# Target density of Si2GeN4 (Cc) reached through the biaxial strain in the (001) plane

The biaxial strain in the (001) plane at which the density of Si2GeN4 (Cc) reaches 4.324 g/cm³, within 0.007 g/cm³, is sought by calculations with PET-OMat-S in UPET. Calculations are available for -2.25, -1.5, -0.75 and 0 % only.

At 0 %, the first run yields 4.230 g/cm³.

So far the value is too low. -1.5 % is tried next, since stretching a crystal usually lowers its density. It gives 4.322 g/cm³.

The target of 4.324 g/cm³ is met within the tolerance, and the search is stopped.